### The basal-plane lattice thermal conductivity at 300 K of GaN (wurtzite) as a function of the pressure

This part of the report searches for the pressure that gives GaN (wurtzite) a basal-plane lattice thermal conductivity at 300 K of 248.4 W/(m K), within 4.0 W/(m K), based on calculations with PET-MAD-S 1.6 in UPET. Only the settings 0, 4, 8 and 12 GPa were available for the runs.

The first run, at 4 GPa, gives 237.9 W/(m K). The result is below the target, but with only one run it is not clear in which direction to change the setting, so I ran a second calculation at 12 GPa, giving 275.8 W/(m K).

Drawing a straight line through the last two results, the target would be reached at about 6.2 GPa. The closest setting available is 8 GPa, and it gives 259.1 W/(m K). Neither 4 GPa nor 8 GPa meets the tolerance, although the target of 248.4 W/(m K) lies between their results and the two settings are neighbours. The closest result is 237.9 W/(m K), from 4 GPa. Drawing a straight line between both results gives about 6.0 GPa for the target.